The goal is the biaxial strain in the (111) plane that brings the volume per atom of Ge (diamond) to 22.5 Å³, with a tolerance of 0.1 Å³. The runs use PET-OMAD-S in UPET 0.3.1. Only the settings -0.75, 0, +0.75 and +1.5 % are available for runs.

A first run at 0 % returns 22.8 Å³.

The current result is too high, and stretching a crystal usually gives it more volume. The next run therefore uses -0.75 % and yields 22.5 Å³. That is within the tolerance, which ends the search after two runs.